Among 14 crystals that contain gallium, which one reaches a minimum direct gap of 2.84 eV, within 0.10 eV? Candidates are calculated one by one with LAK in VASP. The crystal structures had been relaxed with PBEsol before these calculations.

The mean atomic mass is already known for every candidate, as listed below.

| candidate | structure | mean atomic mass (u) |
|---|---|---|
| Sc2AlGaN4 | P3m1 | 30 |
| ScAl4GaN6 | Cm | 26 |
| ScGaN2 | P-4m2 | 36 |
| GaCuTe2 | I-42d | 97 |
| GaIn4Sb2P3 | Cm | 87 |
| AlGaInSb3 | P3m1 | 96 |
| GaInSe2 | I222 | 86 |
| ScGaInN3 | P3m1 | 45 |
| GaInS2 | Pmn2_1 | 62 |
| Y3AlGa2N6 | Cm | 43 |
| GaSb | R-3m | 96 |
| Al2GaSb3 | Imm2 | 81 |
| Ga4SbAs2P | Amm2 | 73 |
| Ga2AsCl | Pmn2_1 | 62 |

Among crystals that contain gallium, a higher mean atomic mass mostly goes with a smaller minimum direct gap, at least in earlier results. That is a useful guide here.

Starting with Y3AlGa2N6, the result is 2.67 eV. With the last result too low, ScGaN2 follows (mean atomic mass 36 u, which is lower), and it gives 2.78 eV. Close enough: this is the crystal that was wanted.